# Solution sheet: biaxial strain in the (10-10) plane and the density of MgZn5O6 (P31m)

Goal: the biaxial strain in the (10-10) plane where MgZn5O6 (P31m)'s density comes to 5.28 g/cm³, within 0.01 g/cm³. Calculations are done with PET-OMAD-S in UPET. The available settings are -1, 0, +1 and +2 %, and no others.

The calculation at +1 % comes first. It gives 5.19 g/cm³. The result is too low. Recall that stretching a crystal usually lowers its density. We therefore try −1 % and get 5.28 g/cm³. This is within the tolerance of the target value. We stop here after two runs.